To find which of 13 crystals that contain cobalt reaches a mean nearest-neighbour distance of 2.62 Å, to within 0.02 Å, the candidates go through PET-OMat-S calculations in UPET 0.3.1 one at a time.

The following table lists the known mean atomic mass of each candidate.

| candidate | mean atomic mass (u) |
|---|---|
| Fe2CoNi3Pt2 (Pmm2) | 92 |
| TiCo6Si3Pb3 (P3m1) | 85 |
| Co7PtSi4 (Pmm2) | 60 |
| CaCo2O4 (Pnma) | 32 |
| Co6NiIr (P-6m2) | 76 |
| CoNi5CuPt (I2_12_12_1) | 76 |
| Co4Ni3PtB4 (Amm2) | 54 |
| AlFeCoNi (P4mm) | 50 |
| TiCo2Bi (Heusler) | 94 |
| Co3NiSi8 (Pmmm) | 38 |
| Al3Co4Si (R3) | 43 |
| Cd2Co3Ni3N2 (Pmmm) | 61 |
| CoCu3 (P4/mmm) | 62 |

A pattern from earlier results for crystals that contain cobalt helps here: those whose mean atomic mass is higher mostly have a mean nearest-neighbour distance that is larger. The first candidate is Co3NiSi8, with a mean nearest-neighbour distance of 2.31 Å. The result lies below the target. We move to a crystal with a higher mean atomic mass, Co6NiIr (76 u), and get 2.49 Å. Since the result is too low, the search turns to Fe2CoNi3Pt2, whose mean atomic mass is higher at 92 u. Its result is 2.52 Å. The value falls short, which calls for a higher mean atomic mass. Next comes TiCo2Bi, with 94 u, and it yields 2.70 Å. After four runs, the search stops here. The pattern in the data, together with the rule behind the search, places the wanted mean atomic mass somewhere between 92 u and 94 u. None of the remaining candidates lies in that interval, and the best result so far is 2.70 Å, for TiCo2Bi.